The question addressed here is which biaxial strain in the (100) plane yields a mean nearest-neighbour distance of 2.5376 Å for Ti4NiP (P4/mcc), within 0.0020 Å. It is answered by PET-OMat-S calculations in UPET. Only the settings -1.5, -0.75, 0, +0.75 and +1.5 % could be sampled in the runs.

A first run at -0.75 % gives 2.5177 Å.

It is known that stretching a crystal usually moves its atoms apart. With the value so far too low, 0 % was therefore calculated next, giving 2.5290 Å.

A linear estimate from the last two runs places the target at about +0.57 %. The calculation is therefore performed at +0.75 %, the closest available setting, and yields 2.5342 Å.

The straight line through the two latest values crosses the target at roughly +1.24 %. Accordingly, +1.5 % is chosen as the nearest available setting, and 2.5387 Å is obtained.

This is within the tolerance of the target, 2.5376 Å, and the search was ended after four runs.